The aim here is to find the pressure at which the maximum zone-centre phonon frequency without LO shift of Y2CdSe4 (P3m1) comes to 274.17 cm⁻¹, within 0.50 cm⁻¹. Each step is a SevenNet-0 calculation run in SevenNet. Calculations are available only at 0, 0.5, 1 and 1.5 GPa, so the answer has to be one of these settings.

Starting at 0 GPa, we find 270.64 cm⁻¹. Too low at the outermost setting: the remaining candidates all lie on one side. Moving to 0.5 GPa, we obtain 273.87 cm⁻¹. We have thus reached 274.17 cm⁻¹ within the tolerance, and the search finishes here.